## Share of Al replaced by B as a route to a target heat capacity at 300 K in AlN (wurtzite)

Calculations with PBEsol in VASP serve to find the share of Al replaced by B that brings the heat capacity at 300 K of AlN (wurtzite) to 15.47 J/(K·mol of atoms), to within 0.40 J/(K·mol of atoms). Calculations are available only at 0, 50, 75 and 100 %, so the answer must be chosen from these settings.

Starting at 50 % gives 13.04 J/(K·mol of atoms). The value is too low so far, and the direction of change is not yet known, so 75 % is tried next. The result is 10.99 J/(K·mol of atoms). From a linear estimate based on the last two runs, the target should lie near 20 %. The run at 0 %, the nearest available setting, gives 15.30 J/(K·mol of atoms). With this result inside the tolerance, the search stops.